Finding the thickness of a film with (11-20) faces that gives AlIn3P4 (P3m1) a target ionisation energy

The task is to find the thickness of a film with (11-20) faces at which the ionisation energy of AlIn3P4 (P3m1) reaches 5.382 eV, within 0.020 eV. Each run is a PBEsol calculation in VASP 6.6.1. Calculations can be performed at 4.1, 6.1, 8.1 and 10.2 Å only.

At 8.1 Å, the first run yields 5.507 eV.

Too high, but a single run cannot show which way to move. The second run, at 10.2 Å, yields 5.392 eV. This is within the tolerance of the target, and the search ends after two runs.